InGaZnO4 (R3m): finding the biaxial strain in the (11-20) plane that gives a target mean nearest-neighbour distance

This study searches for the biaxial strain in the (11-20) plane that brings the mean nearest-neighbour distance of InGaZnO4 (R3m) to 1.9909 Å, to within 0.0020 Å, using GAM calculations in VASP 6.6.1. Only the settings -3, -1.5, 0 and +1.5 % were available for the runs.

At 0 %, the first calculation gives a value of 2.0264 Å. At this point the result is too high. It is known that stretching a crystal usually moves its atoms apart. This points the search toward −1.5 %, where the value is 2.0074 Å.

A straight line through the last two runs reaches the target at about −2.8 %. The nearest available setting is −3 %, which gives 1.9912 Å. That value is close enough to the target of 1.9909 Å, and no further runs are needed.

The following table gathers every run from the preceding description, in chronological order.

```
strain (%)	mean nearest-neighbour distance (Å)
0	2.0264
-1.5	2.0074
-3	1.9912
```